Finding the pressure that gives Pt2Si (I4/mmm) a wanted lattice parameter c

We want the lattice parameter c of Pt2Si (I4/mmm) to come to 5.979 Å, within 0.004 Å, by changing the pressure. Calculations with PBE in SIESTA 5.4.2 show when it does. Only the settings 0, 1.5, 3 and 6 GPa are available for runs.

At 0 GPa, the first result is 6.053 Å. The value is too high. Since pressure usually shortens the lattice parameters, the next setting to try is 3 GPa, which gives 6.013 Å.

A linear estimate from the last two runs points to about 5.5 GPa, so we run at 6 GPa, the closest setting, and get 5.977 Å. That is close enough to the target of 5.979 Å, and we are done after three runs.